The question addressed is which share of Co replaced by Ir gives Co (hcp) a volume per atom of 10.7 Å³ to within 0.2 Å³. The answer comes from a series of PBE calculations in VASP. No runs can be made between the listed settings, which are 0, 25, 50, 75 and 100 %.

Starting at 25 %, the workflow obtains 12.0 Å³. This is too high, and a single run does not show which way the setting should move, so a second run follows at 50 %. It gives 12.8 Å³. Reversing the direction of the previous step, which proved wrong, the run at 0 % yields 10.8 Å³. This result lies within the tolerance around the target of 10.7 Å³, so the search stops here after three runs.